In this exercise we ask at which biaxial strain in the (010) plane the volume per atom of NbReW2S8 (Pmm2) reaches 17.714 Å³, within 0.050 Å³. We answer it with rev-vdW-DF2 calculations in VASP. Keep in mind that results can be obtained for -2.4, -1.6, -0.8 and 0 % only, so those are the settings we can check.

As a starting point we take 0 %, which gives 17.872 Å³.

The value so far is too high. Since stretching a crystal usually gives it more volume, the next setting should be −1.6 %. It gives 17.372 Å³.

Drawing a straight line through the last two points, we expect the target near −0.51 %. We run the closest setting, −0.8 %, and get 17.619 Å³.

Settings −0.8 % and 0 % sit next to each other and bracket the target of 17.714 Å³, but both results fall outside the tolerance. So there is no setting to report, only the closest one, −0.8 %, which gives 17.619 Å³. Interpolating linearly between the two gives an estimate of about −0.50 %.